# Status of the search among crystals that contain tungsten for a wanted formation energy

The task is to find, among 16 crystals that contain tungsten, a crystal whose formation energy is -2.5411 eV/atom to within 0.1000 eV/atom. Each candidate is calculated separately using CP2K with PBEsol.

The mean atomic mass of each candidate is already known and is listed below.

| candidate | structure | mean atomic mass (u) |
|---|---|---|
| WMoSiGe | P3m1 | 95 |
| Ba2CaWO6 | Fm-3m | 59 |
| RbWO3 | cubic perovskite | 63 |
| WMoN | R3m | 98 |
| TiWSiC | R3m | 68 |
| CoW4P | P4/mcc | 138 |
| W2Mo3N5 | P-6m2 | 73 |
| TaWSiC | R3m | 101 |
| ZrTaW2N4 | R-3m | 87 |
| WMo3 | P2_1/m | 118 |
| WGe2 | I4/mmm | 110 |
| VW2Si3Ge3 | I4mm | 80 |
| WMoSi2Ge2 | Cmm2 | 80 |
| W3Mo | Ama2 | 162 |
| TiWO5 | Pmn2_1 | 45 |
| Ti3WO8 | C222 | 38 |

Earlier results for crystals that contain tungsten indicate that the formation energy tends to be higher when the mean atomic mass is higher, so I chose candidates with this in mind.

The first calculation, for WMoSi2Ge2, gives -0.2701 eV/atom. Above target, so the next candidate is Ti3WO8, with a lower mean atomic mass of 38 u. It gives -2.8114 eV/atom. Drawing a straight line through the two latest results suggests a mean atomic mass of roughly 42 u. The closest remaining crystal is TiWO5, at 45 u, which yields -2.5571 eV/atom. This crystal meets the target of -2.5411 eV/atom, and I stopped the search here.